We want the biaxial strain in the (0001) plane at which MgI2 (CdI2 type) has a mean nearest-neighbour distance of 2.923 Å. A deviation of up to 0.002 Å is acceptable. The calculations use PBE+D3(BJ) in GPAW 26.7.0. Only the settings -2, -1, 0, +1 and +2 % are open to us.

First run: at 0 %, the result is 2.912 Å. So far the value is too low. We know that stretching a crystal usually moves its atoms apart. The search therefore moves to +1 %. The result is 2.923 Å. The result is close enough to 2.923 Å. The search is complete after two runs.